We look for the strain along [001] under uniaxial stress that brings the transverse strain of Cu2AuAsSe3S (Cm) to -1.28 %, to within 0.10 %, calculating with PBE in CP2K. Only the settings -3, -1.5, +1.5 and +3 % were available for the calculations.

At -1.5 %, the first calculation gives 0.62 %.

The value so far is too high. Since a crystal that is stretched in one direction usually shrinks across it, the next setting should lie on the side that corrects this, so we try +3 %, which gives -1.24 %. That is close enough to the target of -1.28 %, and the search stops after two runs.